Question: at what pressure does the shortest interatomic distance of CsV3Sb5 (P6/mmm) reach 2.710 Å, within 0.002 Å? I answered this with PBE+D3(BJ) calculations in the unnamed code. Only -2, -1, 0, 0.3, 0.7, 1.5, 3, 5, 7.5 and 10 GPa can be run, and nothing in between.

I began at 7.5 GPa and got 2.671 Å. The value so far is too low. Since pressure usually brings the atoms closer together, the next setting to try is 0.7 GPa, which gives 2.716 Å. A straight-line estimate through the last two runs gives about 1.61 GPa. Running the nearest setting, 1.5 GPa, yields 2.711 Å. The target was 2.710 Å, and this result is within the tolerance, which ends the search.